A search over the biaxial strain in the (001) plane for a target density of TiO2 (rutile)

The target is a density of 4.123 g/cm³ for TiO2 (rutile), with a tolerance of 0.010 g/cm³. The setting to be varied is the biaxial strain in the (001) plane. All runs use r2SCAN in VASP 6.6.1. The choice of setting is limited. A run can be made at 0, +1.2, +2.4 and +3.6 % only.

At +3.6 %, the starting point, the value is 4.022 g/cm³. The current value is too low. We recall that stretching a crystal usually lowers its density. This points to +1.2 % as the next setting, and the calculation gives 4.164 g/cm³. A straight line through the last two runs reaches the target at about +1.9 %. The nearest available setting is +2.4 %. It gives 4.094 g/cm³. The settings +1.2 % and +2.4 % are neighbours, and the target of 4.123 g/cm³ lies between their results. Neither result is within the tolerance. The closest is +2.4 %, with 4.094 g/cm³. A straight line between the two results reaches the target at about +1.9 %.

All runs are collected in the following table. They appear in the order of calculation.

```
strain (%)	density (g/cm³)
3.6	4.022
1.2	4.164
2.4	4.094
```